**Searching crystals that contain tin for a chosen elastic constant C44**

The task is to find a crystal with an elastic constant C44 of 16.4 GPa, within 3.0 GPa. There are 12 crystals that contain tin to choose from. We calculate them one by one with SevenNet-l3i5 in SevenNet.

Earlier calculations give the mean nearest-neighbour distance of each candidate. The table below lists them.

```
candidate    structure  mean nearest-neighbour distance (Å)
Ni2AuSn        Heusler                                2.683
Ni2CuSn        Heusler                                2.585
PtSn         CsCl type                                2.928
Ru4GeSn3            R3                                2.558
CaSn3       Cu3Au type                                3.379
LiAlSn2O6           R3                                1.988
CdSnSb2            R3m                                2.840
In2NiPdSn4       P-3m1                                2.716
Sc2SnPbO6          R-3                                2.115
SnTe         rock salt                                3.206
Sn9C               I-4                                2.574
Ni4SiSn          P-6m2                                2.385
```

The mean nearest-neighbour distance helps us here. In earlier results for crystals that contain tin, crystals with a larger mean nearest-neighbour distance mostly had a lower elastic constant C44.

The search begins with LiAlSn2O6, which gives 70.9 GPa.

This lies above the target. So we move to a larger mean nearest-neighbour distance. CdSnSb2 has 2.840 Å and gives 4.9 GPa.

Linear estimate puts the mean nearest-neighbour distance at about 2.692 Å, so Ni2AuSn (2.683 Å) is next. It gives 37.9 GPa.

A linear estimate through the two most recent results gives a mean nearest-neighbour distance of about 2.785 Å. Of the candidates still available, In2NiPdSn4 lies nearest at 2.716 Å, and its result is 15.5 GPa.

This is the crystal we want. It took four runs to find it.